### Searching crystals of space group I-4m2 for a target mean nearest-neighbour distance

This page records a search among 10 crystals of space group I-4m2 for a mean nearest-neighbour distance of 2.081 Å (tolerance 0.030 Å). Calculations were done one by one with PET-OMat-S in UPET. The candidates, with their known mean atomic mass:

```json
[
  {"candidate": "Al2GaSb3", "mean atomic mass (u)": 81},
  {"candidate": "PdGe", "mean atomic mass (u)": 90},
  {"candidate": "In2BP3", "mean atomic mass (u)": 56},
  {"candidate": "Al5As3P2", "mean atomic mass (u)": 42},
  {"candidate": "Hg5TeSe4", "mean atomic mass (u)": 145},
  {"candidate": "ErNbO4", "mean atomic mass (u)": 54},
  {"candidate": "CoNiCuMo", "mean atomic mass (u)": 69},
  {"candidate": "AlIn2Sb3", "mean atomic mass (u)": 104},
  {"candidate": "CaCoAgAs2", "mean atomic mass (u)": 71},
  {"candidate": "Si7C3", "mean atomic mass (u)": 23}
]
```

In earlier results for crystals of space group I-4m2, the mean nearest-neighbour distance is mostly larger when the mean atomic mass is higher. This trend guides the choice.

1. The search starts at Al2GaSb3, whose mean nearest-neighbour distance is 2.695 Å.
2. Above the target, so I went to a lower mean atomic mass. Si7C3 (23 u) gives 2.098 Å.

This crystal is the match, and the search is finished after two runs.